Searching among crystals that contain bismuth for a target band gap

Which of these 12 crystals that contain bismuth has a band gap of 0.490 eV, within 0.090 eV? To answer that, the candidates were calculated one at a time with SCAN in VASP 6.6.1.

Here is the volume per atom of each candidate, taken from earlier calculations:

<table>
<tr><th>candidate</th><th>structure</th><th>volume per atom (Å³)</th></tr>
<tr><td>Sr6BiSbN2</td><td>Fm-3m</td><td>28.2</td></tr>
<tr><td>Pb11Bi</td><td>Pmm2</td><td>30.5</td></tr>
<tr><td>YbMg2BiSb</td><td>P3m1</td><td>28.4</td></tr>
<tr><td>Ta2PbBi2O9</td><td>I4/mmm</td><td>13.4</td></tr>
<tr><td>Sc3BiO6</td><td>R3</td><td>12.7</td></tr>
<tr><td>Cs2AgBiCl6</td><td>Fm-3m</td><td>31.2</td></tr>
<tr><td>YRuBi</td><td>half-Heusler</td><td>24.0</td></tr>
<tr><td>BiO2</td><td>fluorite</td><td>13.5</td></tr>
<tr><td>AlInBi2</td><td>P-4m2</td><td>35.0</td></tr>
<tr><td>Sc2AlBiO6</td><td>P-6m2</td><td>12.9</td></tr>
<tr><td>In4BiSbP2</td><td>Pmm2</td><td>30.6</td></tr>
<tr><td>Li3Bi</td><td>Fm-3m</td><td>18.6</td></tr>
</table>

Among crystals that contain bismuth, a larger volume per atom has mostly gone with a smaller band gap in earlier results. I used that to guide the choice.

The search begins with Ta2PbBi2O9. Its band gap is 2.066 eV.

The value is too high. Going to a larger volume per atom leads to YRuBi at 24.0 Å³, which gives 0.000 eV.

Since the value falls short, the next candidate is Li3Bi, whose volume per atom of 18.6 Å³ is smaller. The result is 0.492 eV.

This crystal is the answer, since its result is within the tolerance of the target.